### Matching a required Young's modulus within crystals that contain phosphorus

The search covers 11 crystals that contain phosphorus. Young's modulus is calculated successively with PET-MAD-S 1.6 in UPET until a value within 4.00 GPa of 139.88 GPa is found. Earlier calculations give the following formation energy for each candidate.

```
candidate	formation energy (eV/atom)
AlIn5As5P (Pm)	-0.4071
Sc2PBrCl2 (P4/mmm)	-1.7812
In4Sb2PN (R3m)	0.0117
AlGa4As2P3 (R3m)	-0.5246
Sc2PBr3 (P4/mmm)	-1.5991
Li4CuAgP2 (R3m)	-0.5194
Al4AsP2N (R3m)	-0.6396
LuCuPF (R3m)	-1.8909
Al2PN (P-4m2)	-0.9216
Rb4ZnP2 (R-3m)	-0.5041
In5As4P (I-4m2)	-0.3760
```

Among crystals that contain phosphorus, a higher formation energy has mostly gone with a lower Young's modulus in earlier results, and the search uses this.

The first candidate is AlIn5As5P. Its Young's modulus is 71.53 GPa. The value is too low. Sc2PBr3, whose formation energy is lower at -1.5991 eV/atom, is calculated next and gives 95.94 GPa. Below target. A candidate with a lower formation energy is taken: LuCuPF, formation energy = -1.8909 eV/atom, giving 139.20 GPa. This is the crystal being searched for, and the search ends.